## Selecting among films with (010) faces by their ionisation energies

Among 13 films with (010) faces, I look for an ionisation energy of 6.67 eV within 0.10 eV. Each candidate is calculated in turn with RPBE in VASP 6.6.1. All structures were relaxed with PBEsol prior to the calculations reported here. For each candidate, earlier calculations provide the band gap, which I list below.

```
candidate      crystal structure    film  band gap (eV)
YTaO4(010)                P2_1/c   9.9 Å          3.712
Ge2SeS(010)                   Cm   9.6 Å          0.600
TaAlO4(010)                 C2/c   5.0 Å          3.231
HfO2(010)                 P2_1/c   5.2 Å          1.799
PtI2(010)                 P2_1/c  17.0 Å          0.535
ScAlGaN3(010)               Imm2   6.5 Å          1.972
Ta2O5(010)                  Cmmm   6.5 Å          2.012
PbF2(010)                   Pnma   3.9 Å          4.561
CaH2(010)                   Pnma   7.1 Å          3.162
InAlN2(010)               Pmc2_1  17.3 Å          1.069
Pb6SeS5(010)                C2/m  18.9 Å          0.162
Lu3InN4(010)                C2/m   8.3 Å          0.366
PtGeO3(010)                   Cc  17.6 Å          0.451
```

For films with (010) faces, earlier results indicate that the ionisation energy is mostly higher where the band gap is larger. This guides my choice.

For the first candidate, Lu3InN4(010), the calculation gives 3.25 eV. With the result below the target, I move to PbF2(010), whose band gap of 4.561 eV is larger. The calculation gives 6.66 eV. This crystal matches the target of 6.67 eV within the tolerance, so it is the one I was looking for. The search took two runs.